The task: find the biaxial strain in the (0001) plane at which the volume per atom of HfTi4CN4 (R3m) comes to 9.67 Å³, within 0.01 Å³. The runs use PBEsol in VASP. Each run must use one of the listed settings. These are -2.25, -1.5, -0.75 and 0 %.

At 0 %, the first run gives 9.87 Å³.

We know that stretching a crystal usually gives it more volume. The current value is too high. This points to -1.5 % as the next setting. The result is 9.68 Å³. That is close enough to 9.67 Å³. The search stops after two runs.